The target is a density of states near the Fermi level of 1.33 states/eV per atom for TaW (CsCl type), within 0.03 states/eV per atom. To find the thickness of a film with (110) faces that gives it, runs with PBE in Quantum ESPRESSO 7.5 were made. Runs are restricted to 4.6, 6.9, 9.2 and 11.5 Å, and no intermediate settings can be computed.

Starting at 6.9 Å, the calculation yields 0.93 states/eV per atom.

One run leaves the direction open, and the value is too low. The second run, at 4.6 Å, gives 1.32 states/eV per atom. Since the result falls within the tolerance of the target, the search ends.